Which of the 11 crystals of space group Pmmm that contain carbon has a volume per atom of 14.591 Å³, within 0.200 Å³, is found by calculating candidates in turn with PBEsol in VASP.

The mean atomic mass is already known for each candidate and is listed below.

| candidate | mean atomic mass (u) |
|---|---|
| ErHfC4 | 65.63 |
| Nb4P3C | 59.57 |
| ErTiC4 | 43.86 |
| Ta5NbC6 | 89.14 |
| Lu2CoIrC2 | 104.19 |
| Hf2TaNbC4 | 84.86 |
| Nb2CN | 52.96 |
| YHfC4 | 52.57 |
| Zn4Fe4CO | 51.29 |
| Hf3TiC4 | 78.92 |
| HfTi3C4 | 46.27 |

Within crystals of space group Pmmm that contain carbon, earlier results show that candidates with a higher mean atomic mass mostly have a larger volume per atom. The next candidate is chosen accordingly. The search begins with Ta5NbC6, which gives 10.976 Å³. The value is below the target. The next candidate, Lu2CoIrC2, has a higher mean atomic mass of 104.19 u and yields 14.470 Å³. The result is within the tolerance, so this is the crystal that was looked for.